We search 11 crystals that contain nickel for one with a mean nearest-neighbour distance of 2.4726 Å within 0.0070 Å, calculating the mean nearest-neighbour distance with WC in SIESTA 5.4.2 for one candidate at a time.

The table below lists the mean atomic mass of each candidate, which is known beforehand.

```
candidate           mean atomic mass (u)
MgNi2Sb (Heusler)                   65.9
ZrAlNi2 (P6_3/mmc)                  58.9
Fe2Ni (CdI2 type)                   56.8
VNi2 (Immm)                         56.1
Ni2PdSb4 (C2/m)                    101.5
TiNi (CsCl type)                    53.3
AlNiCu2 (F-43m)                     53.2
CoNiAu2Sn4 (C2/m)                  123.3
Ni3Ge (Cu3Au type)                  62.2
NiO (R-3m)                          37.3
Hf2NiCu (Amm2)                     119.8
```

The choice follows a trend from earlier results for crystals that contain nickel: those with a higher mean atomic mass mostly show a larger mean nearest-neighbour distance.

Starting with Ni3Ge, we find a mean nearest-neighbour distance of 2.5024 Å. This is too high, so we turn to a crystal with a lower mean atomic mass: VNi2, with 56.1 u, gives 2.4879 Å. The last two results place the target at a mean atomic mass of about 49.7 u on a straight line. Nearest among the remaining crystals is AlNiCu2 (53.2 u), which gave 2.4772 Å. This crystal meets the requirement, and no further candidates need checking.